The runs below search 12 crystals that contain selenium for one whose effective electron mass is 0.365 mₑ, allowing 0.020 mₑ either way. Each run covers one candidate and uses LDA in VASP. Earlier calculations give the band gap for every candidate, as shown in the following table.

```
candidate            band gap (eV)
Cd4TeSe2S (Pm)                 0.3
Th2Se3S3 (Pm)                  1.3
NaTaSeS (P-6m2)                0.5
Cd6Te3SeS2 (Cm)                0.4
Zn5CdTe2Se3S (Cm)              0.8
MgZn3Se3S (Pm)                 1.5
Ba2InSbSe5 (Cmc2_1)            0.6
ScSb3Te5Se (Pm)                0.3
Zn2TeSe (P3m1)                 0.4
ThSe3 (P2_1/m)                 0.9
MgCd3Te2Se2 (P3m1)             0.4
Al3GaSe6 (R3)                  0.7
```

Within crystals that contain selenium, previous results show a link between the two properties: a larger band gap mostly means a larger effective electron mass. The next candidate is chosen with this in mind.

1. The search begins with Al3GaSe6, which gives 0.077 mₑ.
2. Too low, so the next choice is Th2Se3S3, whose band gap is larger (1.3 eV). The result is 0.506 mₑ.
3. To bring the result down, the search picks a crystal with a smaller band gap: ThSe3 (0.9 eV). It gives 0.372 mₑ.

It matches the target of 0.365 mₑ, so the search ends here.